### Finding a crystal with a given ionisation energy among films that contain germanium

We want a crystal with an ionisation energy of 4.3 eV, to within 0.1 eV, from a list of 13 films that contain germanium. The calculations, with PBEsol in VASP 6.6.1, go one candidate at a time. Earlier calculations already provide the band gap of each candidate, as listed below.

```
candidate            crystal structure                    film  band gap (eV)
SiGe2Sn3(11-20)                   P3m1         4.3 Å, H-capped            1.6
Si5Ge(010)                        Imm2        17.4 Å, H-capped            0.7
Li4SiGeO6(010)                      Cm                   4.7 Å            4.1
CdGeAs2(110)                     I-42d                   8.4 Å            0.5
Si2Ge(110)                        C2/m        11.1 Å, H-capped            1.1
Cu2GeS3(010)                        Cc                  11.1 Å            0.5
SiGeO4(100)                     Pmn2_1                   7.0 Å            1.0
Ge4Te2SeS(010)                      Cm                   6.0 Å            0.6
GeSn(110)                  zinc blende         8.7 Å, H-capped            0.7
Mg3Zn5Ge2O10(11-20)                  –  8 Å, Ge at the surface            2.2
Al2Ge2O7(001)                     C2/c                   4.6 Å            3.3
GeSn4Te5(100)                       I4                  19.7 Å            0.4
Mg2Ge(111)                antifluorite                  11.0 Å            0.5
```

In earlier results for films that contain germanium, the band gap and the ionisation energy have mostly risen together, so that a larger band gap meant a higher ionisation energy. The search follows this trend. For CdGeAs2(110), tried first, the ionisation energy is 5.0 eV. The last result lies above the target, which calls for a smaller band gap. The candidate GeSn4Te5(100), at 0.4 eV, yields 4.3 eV. The target of 4.3 eV has now been reached closely enough, and this crystal ends the search after two runs.